Calculations with rev-vdW-DF2, carried out in CP2K 2026.2 for one candidate after another, are used to find which of 13 crystals that contain tantalum has a density of states near the Fermi level of 0.20 states/eV per atom within 0.02 states/eV per atom. Relaxation of the crystal structures had been carried out with PBE before the present calculations. The table below lists the mean atomic mass of each candidate, which is already known.

```
candidate    structure  mean atomic mass (u)
Ta2Se           P4/nmm                146.96
Ta4AlGeC2        P-6m2                105.93
TaWSi4            C2/m                 79.52
TaSiC2             R3m                 58.26
HfTa2SiC2         P3m1                 98.75
TaNbC2           P-6m2                 74.47
TaW2N3           P-6m2                 98.44
TaNb2CN2          Immm                 67.80
ZrTaSiGe          Pmmm                 93.22
TaMoN2           P-3m1                 76.23
TaRu2      cubic Laves                127.70
Ta2NbSi6          C222                 69.26
Ta2Si3C5          P3m1                 50.62
```

Within crystals that contain tantalum, earlier results show the density of states near the Fermi level mostly rising as the mean atomic mass does, so that a higher mean atomic mass points to a higher density of states near the Fermi level. This guides the selection. The search starts with Ta2Se. Its density of states near the Fermi level is 0.64 states/eV per atom. This is too high, so a crystal with a lower mean atomic mass comes next: HfTa2SiC2, with 98.75 u. It gives 0.40 states/eV per atom. The linear estimate from the last two results is a mean atomic mass of about 58.57 u. Closest to this among those left is TaSiC2 at 58.26 u, giving 0.39 states/eV per atom. Above the target as it is, this result calls for a crystal with a lower mean atomic mass. The choice falls on Ta2Si3C5, with 50.62 u, which gives 0.21 states/eV per atom. Here the target of 0.20 states/eV per atom is met, and the crystal in question has been found after four runs.